Calculations with vdW-DF-cx in VASP are used to find, among 13 crystals that contain selenium, one whose minimum direct gap equals 1.66 eV within 0.05 eV. One candidate is calculated at a time. Structural relaxation was carried out separately, with rVV10, before the properties were computed.

The following table gives the known mean atomic mass for all candidates.

```
candidate	mean atomic mass (u)
ZrSeS (Cm)	67
PdPtSe4O10 (P-1)	49
H4SeCN2 (P2_12_12)	15
GaGe2BiSe5 (P3m1)	91
ZrSnSeS3 (P3m1)	64
HfSnSeS3 (P3m1)	79
GeSnTeSe (R3m)	99
SnSeS (Cm)	77
H6Se4C13 (P-1)	21
Hf2SeS3 (P3m1)	89
Zr2SeS3 (P3m1)	60
SnPbTeSe (R3m)	133
HfSeS (Cm)	97
```

Among crystals that contain selenium, a higher mean atomic mass has mostly gone with a smaller minimum direct gap in earlier results, and the search uses this as a guide.

For ZrSeS, the first crystal calculated, the minimum direct gap is 0.70 eV.

Since the result is below target, H6Se4C13 is chosen for its lower mean atomic mass of 21 u. It gives 1.63 eV.

This value lies within the tolerance, which identifies the crystal sought. The search stops after two runs.